The question was which of 14 films with (001) faces that contain gallium has a work function of 3.97 eV, within 0.04 eV. The work function was calculated with PBE in VASP 6.6.1, for one candidate at a time.

Listed below is the mean nearest-neighbour distance of each candidate, taken from earlier calculations.

| candidate | crystal structure | film | mean nearest-neighbour distance (Å) |
|---|---|---|---|
| Ga2AsP(001) | C2/m | 13.6 Å | 2.39 |
| AlGaCd(001) | – | 9 Å, Cd at the surface | 2.86 |
| Ga2In3P5(001) | – | 14 Å, Ga at the surface | 2.62 |
| GaW4S8(001) | F-43m | 9.8 Å | 2.33 |
| Al2GaAg2(001) | – | 10 Å, Ga at the surface | 2.70 |
| Ga2FeCo3As2(001) | – | 9 Å, Fe at the surface | 2.36 |
| AlGaSn(001) | – | 9 Å, Sn at the surface | 2.83 |
| GaAu(001) | – | 10 Å, Ga at the surface | 2.66 |
| Ga4Ni3(001) | C2/m | 9.3 Å | 2.41 |
| ZnGa2Au3(001) | – | 10 Å, Zn at the surface | 2.62 |
| Ti3AlGaSn(001) | – | 14 Å, Sn at the surface | 2.76 |
| GaN(001) | rock salt | 6.4 Å | 2.11 |
| Al2Ga(001) | – | 9 Å, Al at the surface | 2.84 |
| AlGa2Au3(001) | – | 10 Å, Al at the surface | 2.62 |

Earlier results for films with (001) faces that contain gallium show that those with a larger mean nearest-neighbour distance mostly have a smaller work function, and this was used to guide the choice of candidates.

First, AlGa2Au3(001) was calculated, with a result of 4.20 eV. Too high a result was obtained, and the next candidate, Ti3AlGaSn(001), was picked for its larger mean nearest-neighbour distance of 2.76 Å. Its result is 4.21 eV. Against the rule of thumb, Ti3AlGaSn(001) took the result further from the target. Evidently the mean nearest-neighbour distance is not the only thing that matters, and the search went on. To bring the result down, AlGaCd(001) was taken next, as its mean nearest-neighbour distance of 2.86 Å is larger. It gave 3.81 eV. A linear estimate from the last two results places the target at a mean nearest-neighbour distance of about 2.82 Å. The nearest remaining candidate is AlGaSn(001), at 2.83 Å, which gave 4.02 eV. To bring the result down, Al2Ga(001) was taken next, as its mean nearest-neighbour distance of 2.84 Å is larger. It gave 3.97 eV. This lies within the tolerance, and the search was stopped after five runs, with this crystal as the result.